Which of these 12 crystals that contain phosphorus has a Debye temperature of 252 K, within 20 K? We find out by calculating one candidate after another with PET-OMat-S in UPET.

Here is the volume per atom of each candidate, known from earlier calculations:

| candidate | structure | volume per atom (Å³) |
|---|---|---|
| AlB4P4N | R3m | 11.71 |
| Li2PtP2O7 | Imma | 13.03 |
| Al4Ga2Sb3AsP2 | Pm | 25.75 |
| In3BP4 | P-43m | 21.89 |
| Al5As3P2 | I-4m2 | 22.43 |
| TaNb2AsP2 | Cm | 16.63 |
| LuFe4P12 | Im-3 | 13.77 |
| In7As6P | R3m | 29.20 |
| In2AsP | Pm | 28.02 |
| In3Sb2P | P3m1 | 33.09 |
| TiAlInP3 | P3m1 | 22.96 |
| TaRe2WP4 | Amm2 | 14.71 |

Earlier results on crystals that contain phosphorus link the two properties. Where the volume per atom is larger, the Debye temperature is mostly lower, and this guides which candidate to try.

1. TiAlInP3 first. Its Debye temperature is 305 K.
2. Too high, so we go to a larger volume per atom: Al4Ga2Sb3AsP2 (25.75 Å³), which gives 322 K.
3. That is further off, although the volume per atom of Al4Ga2Sb3AsP2 pointed the other way. So the volume per atom is only a guide. The search continues. Since that is too high, we pick a crystal with a larger volume per atom, namely In2AsP at 28.02 Å³. It gives 261 K.

So this is the crystal we were looking for.